Choosing the pressure that gives KNbSe3 (R3m) a target density

Suppose we need KNbSe3 (R3m) with a density of 4.837 g/cm³, within 0.020 g/cm³. Which pressure achieves this? Calculations with PET-MAD-S 1.6 in UPET will tell. Calculations are available only at the following settings: 0, 1.5, 3 and 4.5 GPa.

Starting at 0 GPa, the calculation yields 4.418 g/cm³.

The value so far is too low. Because pressure raises the density, the next setting should lie on the side this indicates, so we try 3 GPa. It gives 4.705 g/cm³.

From a linear estimate based on the last two results, the target lies near 4.4 GPa. At 4.5 GPa, the closest setting, the result is 4.823 g/cm³.

This is within the tolerance, so the search ends.